We search 9 crystals that contain strontium for a Sommerfeld coefficient of 0.94 mJ/(K²·mol of atoms) within 0.07 mJ/(K²·mol of atoms), calculating each candidate separately with PBEsol+DMFT in w2dynamics 1.1.5 on the bands of Quantum ESPRESSO 7.5. All structures use geometries that r2SCAN relaxed beforehand. The DMFT results are for the paramagnetic state at 600 K.

Each candidate already has a quasiparticle mass enhancement from earlier calculations. The table collects these values.

\begin{tabular}{lr}
\hline
candidate & mass enhancement \\
\hline
Sr2NiCuSb2 (P-6m2) & 1.8 \\
SrRhGe3 (I4mm) & 1.0 \\
SrPd2Ge2 (I4/mmm) & 1.0 \\
SrVO3 (cubic perovskite) & 1.6 \\
BaSrCu6O8 (Immm) & 3.2 \\
Sr3V2O7 (I4/mmm) & 1.7 \\
Sr2CuSO2 (Immm) & 1.0 \\
SrNiGe3 (I4mm) & 1.1 \\
SrCa5V4O14 (Amm2) & 1.6 \\
\hline
\end{tabular}

Among crystals that contain strontium, a larger quasiparticle mass enhancement mostly goes with a larger Sommerfeld coefficient, according to earlier results. The search uses this to pick candidates.

The first candidate is Sr2CuSO2, with a Sommerfeld coefficient of 0.32 mJ/(K²·mol of atoms). That is too low, so the next candidate has a larger quasiparticle mass enhancement: SrVO3, at 1.6. It gives 1.56 mJ/(K²·mol of atoms). A straight line through the last two results puts the target at a quasiparticle mass enhancement of about 1.3. Among the remaining candidates, SrNiGe3 comes nearest (1.1), and it gives 0.91 mJ/(K²·mol of atoms). This crystal meets the target, and the search ends.